## The biaxial strain in the (001) plane at which ZrHfTi2O8 (C222) attains a prescribed in-plane stress

The biaxial strain in the (001) plane is varied until the in-plane stress of ZrHfTi2O8 (C222) lies within 0.300 GPa of 2.725 GPa. The in-plane stress is obtained with PET-OMat-S in UPET 0.3.1. Only the settings -1.5, -0.75, +0.75 and +1.5 % are available for calculation.

The first run, at -1.5 %, gives -2.915 GPa. The search has so far given a value that is too low. We used the fact that more stretching needs more tensile stress to choose the next setting. That setting is -0.75 %. The result is -1.450 GPa. The last two runs, joined by a straight line, point to about +1.39 %. The closest available setting, +1.5 %, gives 2.850 GPa. The target is met within the tolerance. The search ends with this run.